Which of 11 point defects in crystals that contain magnesium has a maximum gap near the Fermi level of 2.0 eV, within 0.1 eV? Candidates are run in turn with r2SCAN+rVV10 in the unnamed plane-wave code.

Earlier calculations give the following values of distance to the site's neighbours for the candidates.

| candidate | crystal structure | defect | mean distance to neighbours (Å) |
|---|---|---|---|
| MgMnCr4Se8 | F-43m | Ti-doped, cell of 28 atoms | 2.601 |
| BaSr2MgGe2O8 | P-3m1 | N-doped, cell of 28 atoms | 1.791 |
| MgAl2O4 | Cmcm | 6.25% S | 2.209 |
| Mg2GeO4 | spinel | Ag-doped, cell of 56 atoms | 2.224 |
| Mg3ZnO4 | Pm-3m | Li-doped, cell of 64 atoms | 2.143 |
| Mg3Pb4Se4S3 | R3m | Cl-doped, cell of 42 atoms | 2.999 |
| Mg2AlAgTe4 | I-42m | Ti-doped, cell of 40 atoms | 2.690 |
| La2MgMnO6 | R-3 | Cu-doped, cell of 40 atoms | 2.017 |
| MgZnGeSnO6 | R3 | Al-doped, cell of 40 atoms | 1.869 |
| Ba2MgAs2 | Cmc2_1 | Sr-doped, cell of 30 atoms | 3.265 |
| MgTe | wurtzite | Si-doped, cell of 36 atoms | 2.711 |

In earlier results for point defects in crystals that contain magnesium, distances to the site's neighbours and maximum gaps near the Fermi level mostly moved in opposite directions: a larger distance to the site's neighbours, a smaller maximum gap near the Fermi level. This trend guides the selection here.

Starting with Ti-doped MgMnCr4Se8, the calculated maximum gap near the Fermi level is 0.3 eV.

Since the result is below target, Cu-doped La2MgMnO6 is chosen for its smaller distance to the site's neighbours of 2.017 Å. It gives 0.8 eV.

This is too low, so a crystal with a smaller distance to the site's neighbours is next: N-doped BaSr2MgGe2O8, with 1.791 Å. It gives 3.4 eV.

The last two results, joined by a straight line, point to a distance to the site's neighbours of roughly 1.913 Å. Next: Al-doped MgZnGeSnO6 (1.869 Å), result 2.9 eV.

Search closed without a match. From the results so far and the rule guiding the search, the wanted crystal should have a distance to the site's neighbours between 1.869 Å and 2.017 Å, yet none of the untried candidates falls in that range. The closest result was that of Al-doped MgZnGeSnO6, at 2.9 eV.